The task is to find the volume per atom that brings the band gap of BeTe (zinc blende) to 3.18 eV within 0.01 eV. To this end, calculations were performed with PBE0 in the unnamed plane-wave code. Calculations can be carried out only at the following settings: 20.404, 20.829, 21.254, 22.628 and 22.632 Å³.

The initial run was made at 20.829 Å³ and produced 3.13 eV. This value is too low, and a single run does not show in which direction to proceed. A second run was therefore made at 22.628 Å³, giving 3.34 eV.

On a straight-line estimate through the last two results, the target lies at about 21.257 Å³. The next run was therefore made at 21.254 Å³, the nearest possible setting, and gave 3.18 eV. This value agrees with the target of 3.18 eV within the tolerance, and the search ends here.

A summary of every run described above follows, listed in the order in which the runs were completed.

```
volume per atom (Å³)  band gap (eV)
20.829                         3.13
22.628                         3.34
21.254                         3.18
```